**Which of the crystals that contain molybdenum has the wanted mean nearest-neighbour distance**

The question is which of 13 crystals that contain molybdenum has a mean nearest-neighbour distance of 2.1012 Å, within 0.0300 Å. The mean nearest-neighbour distance is calculated for one candidate at a time, with PET-OMat-S in UPET.

The following table gives one known value per candidate, the mean atomic mass.

```json
[
  {"candidate": "Ir3Mo3SiGe2", "structure": "P-6", "mean atomic mass (u)": 115},
  {"candidate": "WMo3", "structure": "P-1", "mean atomic mass (u)": 118},
  {"candidate": "WMoSi", "structure": "half-Heusler", "mean atomic mass (u)": 103},
  {"candidate": "BaCaMo2O8", "structure": "I-4", "mean atomic mass (u)": 41},
  {"candidate": "MoTeO4", "structure": "Cmmm", "mean atomic mass (u)": 48},
  {"candidate": "Hf4Mo2BN", "structure": "P-3m1", "mean atomic mass (u)": 116},
  {"candidate": "V2NiMoSi2", "structure": "R3m", "mean atomic mass (u)": 52},
  {"candidate": "Hf2TiMoN4", "structure": "P4mm", "mean atomic mass (u)": 70},
  {"candidate": "Hf3MoSi4", "structure": "Pm", "mean atomic mass (u)": 93},
  {"candidate": "Ti3MoN2", "structure": "C222_1", "mean atomic mass (u)": 45},
  {"candidate": "NiRuMo", "structure": "C2/m", "mean atomic mass (u)": 85},
  {"candidate": "Ti3Cu2Mo", "structure": "P4/mmm", "mean atomic mass (u)": 61},
  {"candidate": "Ta3MoSi4", "structure": "Pm", "mean atomic mass (u)": 94}
]
```

Among crystals that contain molybdenum, a higher mean atomic mass mostly goes with a larger mean nearest-neighbour distance. Earlier results show this. We use it to choose the next candidate.

The first crystal tried is V2NiMoSi2. The result is 2.4346 Å. The value is too high. We therefore choose a crystal with a lower mean atomic mass. That crystal is BaCaMo2O8, with 41 u. It gives 1.9279 Å. A linear estimate from the last two results points to a mean atomic mass of about 45 u. The closest remaining candidate is Ti3MoN2, with 45 u. Its result is 2.0401 Å. The value lies below the target. So the next candidate should have a higher mean atomic mass. We take MoTeO4, whose mean atomic mass is 48 u. The result is 2.0819 Å. The result lies within the tolerance. So this is the crystal sought.